We ask what strain along [100] under uniaxial stress brings the uniaxial stress of TiVSi4 (P2/c) to 0.572 GPa, allowing a deviation of 0.100 GPa. The answer is sought through calculations with CHGNet 0.3.0 in the chgnet package. Only the settings -2, -1, +1 and +2 % are open to calculation, which means that the value in question has to be located within this fixed set.

A first calculation at -2 % yields -1.660 GPa.

It is known that more stretching needs more tensile stress. With the current value too low, this fixes the side on which the search must continue, and the run with -1 % returned -0.625 GPa.

A straight line through the last two runs reaches the target at about +0.2 %. The nearest available setting is +1 %, which gives 0.589 GPa.

This meets the target 0.572 GPa within the tolerance, which concludes the search after three runs.